Which biaxial strain in the (0001) plane gives Y2Sc2GaN5 (R3m) the mean nearest-neighbour distance we want?

At which biaxial strain in the (0001) plane does the mean nearest-neighbour distance of Y2Sc2GaN5 (R3m) reach 2.258 Å, within 0.002 Å? I answer this with SevenNet-l3i5 calculations in SevenNet 0.13.0. Runs are available at -3, -2, -1 and 0 % and at no other setting.

At 0 %, the first result is 2.295 Å. The current result is too high. I use the fact that stretching a crystal usually moves its atoms apart to choose the side, and run −1 %. The result is 2.283 Å.

According to a linear estimate from the last two runs, about −3.1 % should hit the target. The nearest available choice is −3 %. It yields 2.259 Å. This meets the target of 2.258 Å within the tolerance, and the search stops.